There are 13 crystals that contain tin. We need one with a formation energy of -1.46 eV/atom within 0.06 eV/atom. Each candidate is run separately with PET-OMat-S+D3(BJ) in UPET. Mean nearest-neighbour distance for each candidate, known from earlier calculations:

| candidate | structure | mean nearest-neighbour distance (Å) |
|---|---|---|
| Cs2SnPbCl6 | P4/m | 2.97 |
| ZnSnS3 | P3m1 | 2.45 |
| PtSn2Se4S2 | Cm | 2.55 |
| Hf3GeSn2N8 | Pm | 2.00 |
| ZrVSnS6 | P3m1 | 2.50 |
| ZrSn2S6 | P-3m1 | 2.57 |
| Cs2ZnSnBr6 | I4/m | 2.91 |
| CdSnSbP | R3m | 2.59 |
| Sn3N4 | P31c | 2.04 |
| K2SnBr6 | Fm-3m | 2.87 |
| ZrSn3Se5S3 | Pm | 2.63 |
| Sn5Se2S8 | P-3m1 | 2.61 |
| ZrHfNi2Sn2 | R3m | 2.61 |

For crystals that contain tin, earlier results show a trend: those with a larger mean nearest-neighbour distance mostly have a lower formation energy. The search uses this.

1. Start: ZrVSnS6, with a formation energy of -0.99 eV/atom.
2. Too high. We choose ZrSn3Se5S3, with a larger mean nearest-neighbour distance of 2.63 Å. It gives -0.67 eV/atom.
3. The result for ZrSn3Se5S3 moved away from the target, against the rule of thumb. The mean nearest-neighbour distance does not decide alone. The search continues. Since the value exceeds the target, the next candidate should have a larger mean nearest-neighbour distance. The calculation for Cs2SnPbCl6, whose mean nearest-neighbour distance is 2.97 Å, gives -1.77 eV/atom.
4. A linear estimate puts the target at about 2.87 Å in mean nearest-neighbour distance. The nearest candidate left is K2SnBr6, with 2.87 Å. Result: -1.48 eV/atom.

This crystal fits the target -1.46 eV/atom. The search ends here, after four runs.